This page records a search for the biaxial strain in the (0001) plane at which the mean nearest-neighbour distance of SiC (P6_3mc) comes to 1.865 Å, with a tolerance of 0.002 Å. All runs use PET-OMat-S in UPET. The set of possible runs is fixed: -2.4, -1.6, -0.8 and 0 %.

The search begins with a run at −2.4 %, giving 1.860 Å.

As stretching a crystal usually moves its atoms apart, and the result so far is too low, −0.8 % is tried next. It yields 1.883 Å.

The target lies between the results at −2.4 % and −0.8 %, so the next run is at −1.6 %, in between. It gives 1.871 Å.

The search ends without a match. −2.4 % and −1.6 % are adjacent settings whose results bracket 1.865 Å, yet both fall outside the tolerance. −2.4 % comes closest, giving 1.860 Å. Interpolating linearly between them puts the target at roughly −2.04 %.